## Transverse speed of sound screening of crystals of space group P4/mmm

Among 9 crystals of space group P4/mmm, we look for one whose transverse speed of sound equals 3.4 km/s within 0.1 km/s. MACE 0.3.16 calculates the transverse speed of sound at the MACE-MPA-0 level for one candidate at a time.

Below, the table shows the mean atomic mass already available for all candidates.

| candidate | mean atomic mass (u) |
|---|---|
| CaZrAl2O6 | 28.13 |
| La2TlCdAg4 | 128.26 |
| CaSn2PbO6 | 58.07 |
| GaInP2 | 61.62 |
| SrTi2SnO6 | 39.81 |
| Ba2ScTaO6 | 59.66 |
| CsNaNb2O6 | 43.77 |
| TiGa | 58.80 |
| MnCd2Cu | 85.83 |

Earlier results show a trend within crystals of space group P4/mmm. A higher mean atomic mass mostly comes with a lower transverse speed of sound, which points to the next candidate.

First, GaInP2 yields 2.8 km/s. Below target. Next comes CsNaNb2O6, with a lower mean atomic mass (43.77 u), and the result is 4.2 km/s. The linear estimate from the last two results points to a mean atomic mass near 53.97 u. We take CaSn2PbO6 (58.07 u), the nearest of those left, and get 3.4 km/s. That value meets the target, which identifies this crystal and ends the search.